The density of 11 crystals of space group P4/mmm that contain molybdenum is calculated one candidate after another with PET-OMat-S in UPET, until one is within 0.20 g/cm³ of 11.38 g/cm³.

The following table gives the known mean atomic mass of every candidate.

| candidate | mean atomic mass (u) |
|---|---|
| CoNi2PtMo4 | 94.40 |
| AlCuMo2 | 70.61 |
| Li5MoP2N | 22.96 |
| Ti3Ru2Mo | 73.62 |
| Al5RhWMo | 64.70 |
| Ta3NbMo4 | 127.44 |
| VMoN2 | 43.73 |
| Ti2NbMoN4 | 42.58 |
| Co4Ni5Mo3 | 68.09 |
| PdRuMo2 | 99.85 |
| NbRu6Mo | 99.41 |

For crystals of space group P4/mmm that contain molybdenum, earlier results indicate that the density is mostly higher when the mean atomic mass is higher. This rule guided the next choice.

The first candidate is Co4Ni5Mo3, with a density of 9.64 g/cm³.

The value is under the target. Next is CoNi2PtMo4, whose mean atomic mass is higher, at 94.40 u. The result is 11.47 g/cm³.

With this result the search is complete: this crystal is the one required.